We sought the biaxial strain in the (001) plane at which the mean nearest-neighbour distance of GaInP2 (P-4m2) reaches 2.452 Å, within 0.003 Å, using PBEsol calculations in SIESTA 5.4.2. Runs are available at -1.5, 0, +1.5 and +3 % and at no other settings.

The first run, at 0 %, gives 2.431 Å. The value obtained so far is too low. Since stretching a crystal usually moves its atoms apart, the next run was made at +1.5 %, which gives 2.444 Å.

From the last two runs, a linear estimate puts the target at approximately +2.4 %. At +3 %, the closest available setting, the value is 2.458 Å. Although the target of 2.452 Å is bracketed by the results for the adjacent settings +1.5 % and +3 %, both lie outside the tolerance. Of the two, +3 % gives the closer value, 2.458 Å. Linear interpolation suggests that the target would be reached at roughly +2.4 %.